We look for the biaxial strain in the (001) plane that brings the mean nearest-neighbour distance of BAs (zinc blende) to 2.0788 Å, within 0.0010 Å, calculating each setting with PBE in Quantum ESPRESSO 7.5. Only the settings -2.4, -1.6, -0.8 and 0 % are available, so the search is limited to these values.

At 0 %, the first result is 2.0869 Å. Because stretching a crystal usually moves its atoms apart and the current value is too high, the next setting to try is −0.8 %. This yields 2.0785 Å. The result matches the target within the tolerance, so we stop here.